The aim was to find which of 8 crystals of space group P3m1 had a mean nearest-neighbour distance of 2.34 Å, within 0.03 Å. The mean nearest-neighbour distance was calculated for one candidate at a time with r2SCAN in the unnamed code. Known values of the mean atomic mass for the candidates were as follows:

| candidate | mean atomic mass (u) |
|---|---|
| InAuPtSn | 156.4 |
| MgBe3O4 | 14.4 |
| Cd3Se2S | 87.9 |
| Mg3TeS2 | 44.1 |
| Ga7InN8 | 44.7 |
| CuAgCl2 | 60.6 |
| Zn3CdS4 | 54.6 |
| AlIn3P4 | 61.9 |

Previous results for crystals of space group P3m1 indicated that the mean nearest-neighbour distance mostly rose with the mean atomic mass, those with a higher mean atomic mass having a larger mean nearest-neighbour distance. The search followed this.

1. The first candidate was Cd3Se2S, with a mean nearest-neighbour distance of 2.60 Å.
2. This was too high, so a crystal with a lower mean atomic mass came next: Zn3CdS4, whose mean atomic mass was 54.6 u. It gave 2.35 Å.

The crystal sought had been found, after two runs.